Choosing from crystals of four elements on the basis of elastic constant C33

The task is to find, among 12 crystals of four elements, one with an elastic constant C33 of 152 GPa to within 10 GPa. Candidates are calculated one by one with PET-OMat-S in UPET 0.3.1. Values of the volume per atom from earlier calculations are given for each candidate in the table below.

<table>
<tr><th>candidate</th><th>volume per atom (Å³)</th></tr>
<tr><td>K4MgAsP (R3m)</td><td>38.5</td></tr>
<tr><td>ZrTiSiN (R3m)</td><td>14.2</td></tr>
<tr><td>BeGeAsP (R3m)</td><td>18.9</td></tr>
<tr><td>ZnPbTeSe (P3m1)</td><td>34.9</td></tr>
<tr><td>Y2MnIrPb2 (P-4m2)</td><td>23.8</td></tr>
<tr><td>YAl2GaN4 (P3m1)</td><td>12.7</td></tr>
<tr><td>In2NiCu2Pd (P-6m2)</td><td>15.7</td></tr>
<tr><td>Mn4Co2SiSn (P-4m2)</td><td>12.3</td></tr>
<tr><td>HfNbW2C3 (R3m)</td><td>12.4</td></tr>
<tr><td>ZrCo6NiGe5 (P-6m2)</td><td>13.0</td></tr>
<tr><td>WMoSi2Ge2 (P4mm)</td><td>14.5</td></tr>
<tr><td>Cu5TeSe2S2 (R3m)</td><td>20.2</td></tr>
</table>

In earlier results for crystals of four elements, those with a larger volume per atom have mostly shown a lower elastic constant C33. The search makes use of this. The first candidate is In2NiCu2Pd, with an elastic constant C33 of 230 GPa. The result exceeds the target. The next candidate is therefore Cu5TeSe2S2, whose volume per atom is larger at 20.2 Å³, and it yields 103 GPa. Drawing a straight line through the two latest results gives a volume per atom of roughly 18.5 Å³. BeGeAsP, with 18.9 Å³, is nearest among those remaining and returns 153 GPa. The result falls within the tolerance of the target, so this is the crystal being sought.